## Finding the strain along [110] under uniaxial stress that gives AlBSb2 (P-4m2) a desired mean nearest-neighbour distance

To find out which strain along [110] under uniaxial stress gives AlBSb2 (P-4m2) a mean nearest-neighbour distance of 2.4384 Å, within 0.0009 Å, we carry out a series of PBE calculations in GPAW 26.7.0. Calculations are available only at the following settings: -1.2, 0, +1.2 and +2.4 %.

A first calculation at 0 % yields 2.4364 Å.

The value so far is too low. Since stretching a crystal usually moves its atoms apart, the next setting to try is +2.4 %, which gives 2.4460 Å.

Since the results at 0 % and +2.4 % bracket the target, the next run is at +1.2 %, in between, and it yields 2.4409 Å.

Between 0 % and +1.2 % the result passes through 2.4384 Å, but no available setting lies close enough to it. The best we can offer is 0 %, which gives 2.4364 Å. If the results change linearly between the two settings, the target would be met at about +0.5 %.